Candidates for a given band gap among crystals that contain germanium

It is to be found which of 8 crystals that contain germanium reaches a band gap of 3.0 eV to within 0.1 eV. For this, PBE calculations in SIESTA are run on one candidate at a time.

For all candidates, the mean atomic mass is known in advance. The values are given in the following table.

```
candidate,structure,mean atomic mass (u)
Pt6Si5Ge,Pm,115.29
GeSe2O6,P2_1/c,36.29
GeSe,rock salt,75.80
GeSn2N4,P2_1/m,52.30
Ni3Si4Ge,R3,45.13
GeTe,R3m,100.11
SiGeSn2O8,Pmmm,38.84
Ni2Ru2SiGe3,Pm,70.69
```

In choosing candidates, use is made of earlier results for crystals that contain germanium, in which a smaller band gap was mostly found where the mean atomic mass was higher.

A first calculation was made for Ni3Si4Ge, giving 0.0 eV. The value is too low. The search moves to a lower mean atomic mass. For GeSe2O6, with 36.29 u, the result is 3.0 eV. With this result, the crystal sought is identified, and the search is stopped.